Our target is a density of 5.328 g/cm³ for Al5NiAg2 (Pmm2), with a tolerance of 0.010 g/cm³. The quantity to vary is the biaxial strain in the (001) plane. Calculations are done with MACE-MPA-0 in MACE 0.3.16. The allowed settings are -2.4, -1.2, 0, +1.2 and +2.4 %, and no others.

A first calculation at 0 % yields 5.456 g/cm³. Physics helps here: stretching a crystal usually lowers its density. The current value is too high. So we move to +1.2 %. Its result is 5.398 g/cm³. From the last two points, a straight line predicts the target at roughly +2.6 %. We choose +2.4 %, which is closest. The result is 5.331 g/cm³. This lies within the tolerance, so we are done.